At what biaxial strain in the (110) plane does the strain normal to the plane of WSi2 (I4/mmm) reach 0.76 %, to within 0.08 %? We answer this with calculations using PET-MAD-S 1.6 in UPET 0.3.1. The set of available settings is limited to -3, -1.5, +1.5 and +3 %.

The first calculation is made at -1.5 % and gives 0.36 %. The value so far is too low. Since a crystal that is stretched in a plane usually gets thinner across it, the next setting should be -3 %, which gives 0.74 %. The target of 0.76 % is met within the tolerance, and the search ends here.